**Finding a crystal with the wanted effective electron mass among crystals that contain sulfur**

This page follows a search among 9 crystals that contain sulfur for an effective electron mass of 0.58 mₑ, within 0.03 mₑ. Each candidate gets its own rev-vdW-DF2 calculation in VASP 6.6.1. For each candidate, we already know the minimum direct gap from previous calculations. The table collects these values.

```
candidate    structure  minimum direct gap (eV)
HS            P4_12_12                      3.5
BiSbTe2S            Cm                      0.5
Mg2CdSnS4         Pmm2                      0.3
Mo2TeSeS2         P3m1                      1.2
Ge6Sn2Se5S3         Pm                      0.8
Mg3Bi2S2Cl8       C2/m                      1.9
WMo3S8           P-6m2                      1.5
W2TeS3            P3m1                      1.0
Ga4In4Se7S          Pm                      0.4
```

We choose candidates using a trend from earlier results for crystals that contain sulfur: where the minimum direct gap is larger, the effective electron mass is mostly larger. Our first calculation, for WMo3S8, yields 0.62 mₑ. This is too high, so we move to a crystal with a smaller minimum direct gap: Mo2TeSeS2, with 1.2 eV. It gives 0.59 mₑ. This crystal meets the target of 0.58 mₑ, so the search ends after two runs.